# Which biaxial strain in the (0001) plane gives ZnCdSeS (P3m1) the right density

Here we're looking for the biaxial strain in the (0001) plane that gives ZnCdSeS (P3m1) a density of 4.898 g/cm³, within 0.007 g/cm³. The calculations are done with r2SCAN in VASP 6.6.1. Keep in mind that the choices are -0.75, 0, +0.75 and +1.5 %. We can't do a run at any other setting.

At -0.75 %, the result is 5.038 g/cm³.

So far the result is too high. The physics helps here: stretching a crystal usually lowers its density. Following that, we pick 0 %, which comes out at 4.990 g/cm³.

If you draw a straight line through the last two points, it reaches the target near +1.44 %. So we go to +1.5 %, the closest available, and get 4.897 g/cm³.

That's on target: +1.5 % gives 4.897 g/cm³, and it took three runs in total.